At what biaxial strain in the (10-10) plane does the in-plane stress of NiPd (WC type) reach −1.67 GPa, within 0.40 GPa? Calculations with PBE in VASP answer this. The available settings are -1.5, -0.75, +0.75 and +1.5 %. No others can be computed.

Start at −1.5 %. This gives −3.68 GPa.

So far the result is too low. We know that more stretching needs more tensile stress. That points to −0.75 %, which gives −1.82 GPa. This meets the target, −1.67 GPa, within the tolerance. The search took two runs.